For WSe2 (P6_3/mmc), we want the biaxial strain in the (0001) plane at which its minimum direct gap equals 1.821 eV within 0.020 eV. Runs with GFN1-xTB in tblite settle this. Only the settings 0, +1, +2 and +3 % were available for the calculations.

We start at 0 %, which gives 1.970 eV. Because the starting setting was already at the edge of the range, a result that is too high leaves the search with only one direction to move in. Trying +1 % next gives 1.826 eV. With this result inside the tolerance, we can stop the search.